Using CP2K 2026.2 with LDA, we search for the share of As replaced by Sb at which ZnAlAsSe (R3m) reaches a lattice parameter c of 19.7535 Å, within 0.0500 Å. Calculations are available only at the following settings: 0, 33.3, 66.7 and 100 %.

We start at 66.7 % and obtain 19.8602 Å. The result is too high, but one run says nothing about the direction. A second run at 0 % gives 19.3895 Å.

The target lies between the results at 0 % and 66.7 %, so the next run is at 33.3 %, between the two. It gives 19.6203 Å. The results for 33.3 % and 66.7 % enclose the target of 19.7535 Å. These two settings are neighbours, so there is nothing in between to try, and neither result lies within the tolerance. The closest result is the one for 66.7 %, namely 19.8602 Å. On a straight line between the two, the target corresponds to roughly 52 %.

All the runs discussed so far appear in the table below, listed in the order they were done.

```
share replaced (%)    c (Å)
66.7                19.8602
0                   19.3895
33.3                19.6203
```